## Selecting a crystal by mean nearest-neighbour distance from crystals of space group P-6m2

A mean nearest-neighbour distance of 2.7105 Å, within 0.0300 Å, is the target for a search among 16 crystals of space group P-6m2. The calculations use PBE in VASP 6.6.1, one candidate after another. Known values of the mean atomic mass for all candidates:

| candidate | mean atomic mass (u) |
|---|---|
| V2W3N5 | 72.3 |
| TiTaN2 | 64.2 |
| Ru6GePb | 110.8 |
| InNi3Bi | 100.0 |
| Ni2TeSe | 81.0 |
| Al2Ga2Cu7 | 58.0 |
| AlNi3Bi | 82.4 |
| NbWB4 | 53.3 |
| Pt2SnBi | 179.5 |
| AgAu2Pd | 152.1 |
| InAg9Bi2 | 125.3 |
| AlCo4Ge | 55.9 |
| Na6TeC | 34.7 |
| La4Bi2O3 | 113.5 |
| Ti3CrN4 | 31.5 |
| Ga2CO | 41.9 |

For crystals of space group P-6m2, earlier results link a higher mean atomic mass to a larger mean nearest-neighbour distance in most cases. The choice of the next candidate follows this trend. Starting with NbWB4, the result is 1.9515 Å. Since the value lies below the target, AgAu2Pd is chosen next for its higher mean atomic mass of 152.1 u. It yields 2.8723 Å. A straight line through the last two results puts the target at a mean atomic mass of about 134.7 u. Of the crystals left, InAg9Bi2 comes nearest (125.3 u) and gives 2.9459 Å. This goes against the rule of thumb: the value for InAg9Bi2 lies further from the target. Other factors besides the mean atomic mass play a part. Since the value lies above the target, InNi3Bi is chosen next for its lower mean atomic mass of 100.0 u. It yields 2.5480 Å. Drawing a straight line through the last two results gives a mean atomic mass of about 110.3 u. Ru6GePb, with 110.8 u, lies nearest and yields 2.7254 Å. This is the crystal that was looked for, and the search stops here.